**Search over share of In replaced by Al for a prescribed effective hole mass of GaIn2Se2S (Cm)**

This section describes a search for the share of In replaced by Al at which the calculated effective hole mass of GaIn2Se2S (Cm) equals 0.37 mₑ within 0.01 mₑ. All runs used PBE+D3(BJ) as implemented in VASP 6.6.1. Runs are available at 25, 50, 75 and 100 % and at no other settings.

We began at 100 %, which yields 0.41 mₑ.

Since the first run was made at an extreme setting and the value obtained was too high, the remaining settings all lie on one side. Of these, 75 % is the next, and it gives 0.37 mₑ.

This lies within the tolerance, and the search ends here.